# Screening crystals that contain aluminium for a given electronic permittivity

Among 14 crystals that contain aluminium, we look for one whose electronic permittivity is 7.537, to within 0.200. Each candidate is calculated separately with PBEsol, using the unnamed code. The table below summarizes the band gap of each candidate, taken from earlier calculations.

```json
[
  {"candidate": "Al2GaN3", "structure": "Cmc2_1", "band gap (eV)": 3.3},
  {"candidate": "RbKAl2H8", "structure": "Cmmm", "band gap (eV)": 2.2},
  {"candidate": "Al5InAs6", "structure": "P31m", "band gap (eV)": 1.5},
  {"candidate": "LiAl2AgTe4", "structure": "I-4", "band gap (eV)": 1.8},
  {"candidate": "AlGaS3", "structure": "R3c", "band gap (eV)": 1.6},
  {"candidate": "YAlCO", "structure": "P6_3mc", "band gap (eV)": 1.3},
  {"candidate": "Al5BP6", "structure": "Cm", "band gap (eV)": 1.1},
  {"candidate": "Sc2AlInO6", "structure": "R3", "band gap (eV)": 3.8},
  {"candidate": "AlInO3", "structure": "R32", "band gap (eV)": 2.5},
  {"candidate": "Al3GaO6", "structure": "R-3", "band gap (eV)": 4.8},
  {"candidate": "Li2Al2Te3Se", "structure": "C2", "band gap (eV)": 2.3},
  {"candidate": "AlInS3", "structure": "R3c", "band gap (eV)": 1.6},
  {"candidate": "Al7As6P", "structure": "R3m", "band gap (eV)": 1.3},
  {"candidate": "Al2GaAsP2", "structure": "Imm2", "band gap (eV)": 1.3}
]
```

The choice is guided by what earlier results show for crystals that contain aluminium. Within this group, a larger band gap mostly comes with a lower electronic permittivity.

We begin with Al7As6P, which gives 9.323.

Since the value is too high, the next candidate should have a larger band gap. We take Li2Al2Te3Se, with 2.3 eV, which gives 6.087.

A linear estimate gives a band gap of about 1.9 eV. Among the remaining candidates, LiAl2AgTe4 comes closest at 1.8 eV. It gives 7.566.

The result lies within the tolerance, which makes this the crystal sought. No further candidates need to be checked.